Biaxial strain in the (0001) plane as a control parameter for the volume per atom of NiTe2 (CdI2 type)

The aim was to identify the biaxial strain in the (0001) plane at which NiTe2 (CdI2 type) has a volume per atom of 21.952 Å³, within 0.040 Å³. To this end, PBE+D3(BJ) calculations were carried out with VASP. Runs can be performed only at the settings -2, -1, 0, +1 and +2 %, and no intermediate values are accessible.

A first run at 0 % gave 21.736 Å³. The value obtained so far was too low. Since stretching a crystal usually gives it more volume, the search moved to +2 %, which gave 22.147 Å³. A linear estimate based on the last two results places the target near +1.1 %. The closest available setting is +1 %, at which 21.940 Å³ was obtained. This result agrees with the target within the tolerance, so that no further runs were required.